Question: which of 15 crystals that contain mercury has a formation energy of -1.86 eV/atom, within 0.03 eV/atom? The formation energy is calculated for one candidate at a time with LDA in SIESTA. Known values of mean atomic mass for all candidates are given in the following table.

```
candidate           mean atomic mass (u)
CuAgHgSnSe4 (Ama2)                   101
Zn5HgTe6 (Pm)                        108
Sc2HgTe2S2 (R3m)                      87
HgPb4Se5 (I4/mmm)                    142
Hg5Te3Se2 (I-4m2)                    154
Sr2HgPdO4 (P4/mmm)                    68
Hg2SeS (P3m1)                        128
BeCd2HgTe4 (Pmm2)                    118
ZnCd2HgS4 (Pc)                        77
AlCdAgHgTe4 (I-4)                    120
HgPb3S4 (R-3m)                       119
Mg2Hg2Te3S (Pmm2)                    108
ZnCd2Hg2Te5 (Imm2)                   133
Hg5Se2S3 (R3m)                       126
HgPbSe2 (P-6m2)                      141
```

Within crystals that contain mercury, the mean atomic mass and the formation energy have tended to rise together: those with a higher mean atomic mass mostly have a higher formation energy. This informs the choice. A first calculation for ZnCd2HgS4 returns -0.65 eV/atom. Next, Sr2HgPdO4, picked for its lower mean atomic mass of 68 u because the last value was too high. It returns -1.85 eV/atom. This is the crystal the search was looking for, so it ends here.